Finding the pressure that gives Al3NiCu (P3m1) a wanted density

Question: at what pressure is the density of Al3NiCu (P3m1) equal to 5.16 g/cm³, within 0.02 g/cm³? Method: PBEsol calculations with VASP. Only the settings 0, 2.5, 5 and 10 GPa are available for runs.

At 0 GPa, the first result is 4.83 g/cm³. The current value is too low. Since pressure raises the density, we choose 2.5 GPa, and the result is 4.92 g/cm³.

From the last two runs, a linear estimate puts the target at about 9.2 GPa. At 10 GPa, the nearest available setting, the result is 5.17 g/cm³. This meets the target within the tolerance, and the search ends.